Which share of Ru replaced by Ir gives RuSe2 (Pa-3) the wanted density

We look for the share of Ru replaced by Ir that brings the density of RuSe2 (Pa-3) to 9.60 g/cm³ (tolerance 0.10 g/cm³), calculating with PBEsol in GPAW. Settings available for runs: 0, 25, 50, 75 and 100 %. Intermediate values are not covered.

Starting at 100 %, the result is 10.72 g/cm³. 50 % is tried next and gives 9.59 g/cm³. It was the only direction left, because the first run used an extreme setting and its value was too high. This meets the target of 9.60 g/cm³ within tolerance, and the search ends after two runs in total. Exactly 9.60 g/cm³ would need about 50.4 %, interpolated from the runs.